Which of 10 crystals of space group I-42d has an effective electron mass of 0.10 mₑ, within 0.02 mₑ? To answer this, the candidates are calculated one at a time with PBEsol in GPAW.

Below, the band gap of each candidate is given. All values stem from earlier calculations.

```
candidate  band gap (eV)
KGaS2              2.504
BaGeH2O4           4.324
AlAuS2             0.736
Ga2GeS             0.647
AlAgTe2            1.085
SnS2               1.707
Ga2GeSe            0.316
Ga2GeTe            0.296
SnO2               2.373
NaGaTe2            1.453
```

Among crystals of space group I-42d, the band gap and the effective electron mass mostly rise together. So a larger band gap points to a larger effective electron mass. This guides the next choice.

First, Ga2GeS is calculated. The result is 0.05 mₑ. The value is too low. So the search moves to a larger band gap. The next candidate is AlAgTe2 (1.085 eV), which gives 0.10 mₑ. So this crystal meets the target of 0.10 mₑ. The search stops.